Task: among 11 crystals that contain manganese, find one with a Young's modulus of 197.13 GPa, within 9.00 GPa. I compute one candidate at a time, using PBE in the unnamed plane-wave code.

The volume per atom of every candidate is already known from earlier calculations. I list them here.

```
candidate    structure  volume per atom (Å³)
MnGa2FeF10        C2/m                13.480
Mn4P             Pm-3m                16.019
V2MnCoAs2          R3m                14.061
MgMnTe2          P-4m2                32.648
V2MnCoP2           R3m                12.855
Na2Li4MnCl8     I4/mmm                20.733
MnSe2            Fd-3m                21.617
MnSi2           I4/mcm                12.543
Mn2NiO3          P-3m1                10.246
MnRh2Sn        Heusler                15.568
HfMn           WC type                18.256
```

For crystals that contain manganese, I know from earlier results that the Young's modulus is mostly lower when the volume per atom is larger. I pick candidates accordingly.

I start with V2MnCoP2. Its Young's modulus comes out at 262.31 GPa.

That is above the target. Next is Mn4P, with a larger volume per atom of 16.019 Å³. Result: 86.02 GPa.

A straight line through the last two results puts the target at a volume per atom of about 14.025 Å³. Of those left, V2MnCoAs2 comes nearest, at 14.061 Å³. It gives 215.15 GPa.

The result is above the target, so the next pick has a larger volume per atom. That is MnRh2Sn, with 15.568 Å³, and it gives 104.62 GPa.

I made four runs in total and found nothing. Judging by those results and the search rule, the wanted volume per atom lies between 14.061 Å³ and 15.568 Å³. I have no untried candidate there. The closest I got was 215.15 GPa, for V2MnCoAs2.